**What biaxial strain in the (010) plane gives MgGeO3 (Cmcm) the strain normal to the plane we want?**

The aim is to find the biaxial strain in the (010) plane that gives MgGeO3 (Cmcm) a strain normal to the plane of 0.9 %, within 0.1 %. This is worked out with a series of calculations using PBEsol in the unnamed plane-wave code. The possible settings are -2, -1, +1 and +2 %. Runs at other values are not an option.

The search opens at -1 %, with a result of 0.4 %. With the current value too low, we can use a simple physical fact. A crystal that is stretched in a plane usually gets thinner across it. Following this, the search moves to -2 % and obtains 0.9 %. This is close enough to the target of 0.9 %, and the search stops.